# Finding a target density of states near the Fermi level among crystals that contain zinc

A density of states near the Fermi level of 0.48 states/eV per atom, within 0.02 states/eV per atom, is looked for among 9 crystals that contain zinc. Candidates are calculated singly with r2SCAN+D3(BJ)-ATM in the unnamed plane-wave code.

The mean nearest-neighbour distance of each candidate, known from earlier calculations, is listed in the table below.

```
candidate,structure,mean nearest-neighbour distance (Å)
ZnGeN2,P-6m2,1.862
ZnSnN2,P-6m2,1.980
DyZnTl,P6_3/mmc,2.873
ZrZnAgC2,I-4m2,2.115
LaZnTl,P6_3/mmc,2.954
Zn3Ag3Ge2,Pmm2,2.770
ZnAg,CsCl type,2.710
ZnSiN2,P-6m2,1.801
ScZnTl,P6_3/mmc,2.794
```

The candidates were chosen with the help of a trend seen in earlier results for crystals that contain zinc: where the mean nearest-neighbour distance is larger, the density of states near the Fermi level is mostly higher as well. The first candidate is ZnAg, for which 0.23 states/eV per atom is obtained. The result is below the target. LaZnTl, whose mean nearest-neighbour distance is larger (2.954 Å), is calculated next, and 0.48 states/eV per atom is obtained. The search is complete at this point. The crystal sought is this one, found after two runs.